The question is which biaxial strain in the (001) plane brings the band gap of NbO2 (I4_1/a) to 0.336 eV, within 0.009 eV. Each run uses r2SCAN in VASP 6.6.1. The structures used here were relaxed with PBEsol in advance. Available settings for runs: -1.5, -0.75, 0, +0.75 and +1.5 %, and none in between.

Run one: 0 %, with 0.442 eV.

That is too high, and one run does not show which way to go. A second run at +0.75 % gives 0.395 eV.

A straight line through the last two runs reaches the target at about +1.69 %. The nearest available setting, +1.5 %, gives 0.342 eV.

The result lies within tolerance, and the search is complete after three runs.